Target: an ionisation energy of 6.380 eV, within 0.060 eV. The candidates are 17 sheets that contain platinum. Their ionisation energy is calculated one by one with PBE in VASP.

Each candidate already has a calculated mean nearest-neighbour distance. The values are as follows.

| candidate | mean nearest-neighbour distance (Å) |
|---|---|
| PtO2 | 2.051 |
| HfPtS4 | 2.451 |
| Hf4PtTe2S8 | 2.545 |
| Pt2TeS3 | 2.448 |
| PtTe2 | 2.705 |
| PtSeS | 2.454 |
| Zr2PtSe2S4 | 2.486 |
| PtS2 | 2.400 |
| MnPtSe4 | 2.497 |
| PtPbSe4 | 2.589 |
| MnPtS4 | 2.361 |
| PtSn2Se2S4 | 2.501 |
| PtTeS | 2.540 |
| PtSn3S8 | 2.487 |
| ZrHf2PtS8 | 2.486 |
| ZrHfPtS6 | 2.467 |
| ZrPtS4 | 2.458 |

Earlier results for sheets that contain platinum show a trend. Those with a larger mean nearest-neighbour distance mostly have a lower ionisation energy. This guides the choice. The rule applies only to sheets that contain platinum. First candidate: HfPtS4. The calculation gives 6.107 eV. This lies below the target. The search moves to a smaller mean nearest-neighbour distance. The candidate is PtS2 (2.400 Å), and it gives 6.342 eV. This crystal is the one sought. The search ends.